We sought the biaxial strain in its plane at which NbReS4 (single layer) had an electron affinity of 4.32 eV, within 0.01 eV, and answered the question with HSE06@PBE in GPAW. All structures used here had first been relaxed with PBE. Calculations could be performed at 0, +0.8, +1.6 and +2.4 %, and at these settings alone.

Starting at 0 %, the calculation gave 4.26 eV. The opening run sat at the limit of the available settings and fell short of the target. With every remaining setting lying on one side, +0.8 % followed and gave 4.32 eV. This result met the target of 4.32 eV within the tolerance, which ended the search after two runs.